For Y3ZnTlP4 (P-43m), the question is which strain along [111] under uniaxial stress gives a uniaxial stress of -0.114 GPa within 0.020 GPa. Each run is a SevenNet-0 calculation in SevenNet. The entries for this crystal cover -1.6, -0.8, +0.8 and +1.6 % and no other settings.

At +0.8 %, the starting point, the result is 0.104 GPa. The current result is too high, and more stretching needs more tensile stress. The search therefore moves to -1.6 %. This gives -0.155 GPa.

Between -1.6 % and +0.8 % lies the target. At -0.8 %, the result is -0.100 GPa. The result lies within the tolerance, and the search stops here.